Here the goal is an ionisation energy of 4.94 eV, to within 0.04 eV, among 12 films that contain gallium. I did the calculations one by one with PBE in VASP 6.6.1.

Earlier calculations give the band gap of each candidate, listed in the table below.

```
candidate        crystal structure                     film  band gap (eV)
GaIn4P5(11-20)                 R3m                    4.2 Å          1.864
Ga2S3(010)                      Cc                    9.8 Å          1.819
Ga3In2P5(100)                 Imm2                    4.0 Å          1.855
AlGaB2N4(010)                    –  10 Å, Ga at the surface          1.547
AlGaAsN(11-20)                P3m1                    9.0 Å          0.146
AlGaPN(11-20)                 P3m1                    5.2 Å          1.297
Ga3SbAsP(100)                 Imm2                    8.2 Å          0.627
Ga3AsPN(11-20)                P3m1                    5.6 Å          0.812
GaIn2As2P(100)               I-4m2                    8.4 Å          0.898
AlGa2Sb2As(010)               Imm2                    8.6 Å          0.749
Al4GaP5(100)                   I-4                    8.7 Å          0.715
AlGa5N6(10-10)                P31m                    4.8 Å          1.286
```

Among films that contain gallium, a larger band gap has mostly gone with a higher ionisation energy in earlier results. I relied on that when picking candidates.

For Ga2S3(010), my first candidate, the ionisation energy is 6.23 eV.

Since the value is too high, the next choice is AlGaAsN(11-20), whose band gap is smaller at 0.146 eV. The result is 4.77 eV.

To bring the value up, Ga3SbAsP(100) is chosen for its larger band gap (0.627 eV). Result: 4.65 eV.

That result for Ga3SbAsP(100) goes against the trend, so the band gap alone doesn't decide it. I continued from this point. To bring the value up, GaIn2As2P(100) is chosen for its larger band gap (0.898 eV). Result: 4.95 eV.

This is the one, and the search ends here.